Search for the pressure that gives BeO (wurtzite) a target band gap

The question is at which pressure the band gap of BeO (wurtzite) reaches 7.614 eV, within 0.030 eV. Calculations with WC in GPAW 26.7.0 answer it. The geometries come from a prior relaxation with PBEsol. No runs can be made at settings other than 0, 3, 6 and 12 GPa.

The first setting is 0 GPa. It yields 7.451 eV. Step one took the extreme setting. The value came out too low. This leaves settings on a single side. 3 GPa is chosen next. The result is 7.594 eV. This matches the target of 7.614 eV closely enough. The search ends.